The goal is a maximum zone-centre phonon frequency without LO shift of 284.2 cm⁻¹, within 20.0 cm⁻¹, among 11 crystals of space group Cmm2. Each candidate is calculated in turn, using PBE in VASP. For each candidate, the volume per atom from earlier calculations is as follows.

| candidate | volume per atom (Å³) |
|---|---|
| SrZrAg2S4 | 22.661 |
| Ga3InSb2As2 | 28.339 |
| Cu2Ag2SO | 19.130 |
| Zr2HfSiO8 | 11.623 |
| Cu3AsSe2S2 | 20.468 |
| ZrHfTi2Se8 | 24.947 |
| BaZrAg2Te4 | 35.792 |
| Zr2SiGeO8 | 10.913 |
| SiGe2SnO8 | 9.983 |
| ZrHfTi2O8 | 11.776 |
| Hf2SiSnO8 | 11.419 |

Guiding the search is a trend seen earlier in crystals of space group Cmm2, whose members with a larger volume per atom mostly show a lower maximum zone-centre phonon frequency without LO shift.

For SiGe2SnO8, the first candidate, the result is 805.5 cm⁻¹. With the result too high, we turn to Ga3InSb2As2, which has a larger volume per atom (28.339 Å³). Result: 217.7 cm⁻¹. The linear estimate from the last two results is a volume per atom of about 26.262 Å³. ZrHfTi2Se8, with 24.947 Å³, is nearest among those left and gives 275.5 cm⁻¹. Here the search ends, since this is the crystal that was looked for.